We want to find which of 12 gallium-doped crystals has a substitution energy of 4.36 eV, within 0.20 eV. We calculate the substitution energy for one candidate at a time with MACE-MPA-0 in MACE 0.3.16. The following table shows the change in volume per atom of the candidates, which earlier calculations provide.

```
candidate    crystal structure                      defect  change in volume (%)
Si2GeC                  Pmn2_1  Ga-doped, cell of 32 atoms                 0.206
LiNbO3                     R3c  Ga-doped, cell of 40 atoms                -0.271
CuSn                 NiAs type  Ga-doped, cell of 32 atoms                -1.048
AlNi                 CsCl type  Ga-doped, cell of 32 atoms                 0.200
SiGe4                      R3m  Ga-doped, cell of 30 atoms                 0.132
TiTaAl12Mo2             I4/mmm  Ga-doped, cell of 32 atoms                -0.027
InN                   wurtzite  Ga-doped, cell of 36 atoms                -1.797
In2Ni3S2                  R-3m  Ga-doped, cell of 28 atoms                -1.101
SiO2                  P4_12_12  Ga-doped, cell of 24 atoms                 3.897
Rh2Sn                     Pnma  Ga-doped, cell of 24 atoms                -1.443
MgSiN2                  Pna2_1  Ga-doped, cell of 32 atoms                 1.695
BeO                   P4_2/mnm  Ga-doped, cell of 32 atoms                 2.903
```

For gallium-doped crystals, earlier results link a larger change in volume per atom to a higher substitution energy in most cases, and this guides the choice.

The search opens with Ga-doped AlNi, which gives 0.59 eV.

Since the last value is too low, the next candidate is Ga-doped BeO, with a larger change in volume per atom of 2.903 %. We obtain 4.35 eV.

This matches 4.36 eV within the tolerance, so the search ends here after two runs.